# Search over share of Ti replaced by Hf for a target volume per atom in TiS (WC type)

For TiS (WC type), the goal is a volume per atom of 15.641 Å³ within 0.100 Å³, and the share of Ti replaced by Hf that gives it is sought through PET-OMAD-S calculations in UPET. Only the settings 0, 12.5, 50, 75 and 100 % were available for the runs.

Starting at 75 %, the calculation gives 16.145 Å³.

Since the value is above the target and a single run gives no direction, a second run follows at 100 %, giving 16.644 Å³.

According to a straight line through the two latest runs, the target should be met near 50 %. The nearest setting, 50 %, gives 15.610 Å³.

This is within the tolerance, and the search ends after three runs.

The complete set of runs, in the order in which they were made, is given in the table below.

```
share replaced (%)  volume per atom (Å³)
75                                16.145
100                               16.644
50                                15.610
```